In this search, the setting that changes is the biaxial strain in the (010) plane, and the goal is an effective hole mass of 0.758 mₑ for W3MoSe8 (Pmm2), within 0.009 mₑ. All runs use vdW-DF in SIESTA 5.4.2. The atomic positions and cell shapes come from an earlier relaxation with PBE+D3(BJ), a different method from the one used for the values themselves. The calculations can only be carried out at a fixed set of settings, namely -1.5, -0.75, 0, +0.75 and +1.5 %.

At 0 %, the starting point, the result is 0.844 mₑ. That is too high, and a single run does not show which way to move, so a second run is made at +1.5 %. It gives 0.756 mₑ. The value now falls within the accepted range around the target, so the search is complete after two runs. Interpolated between the runs, the point of exactly 0.758 mₑ lies near +1.466 %.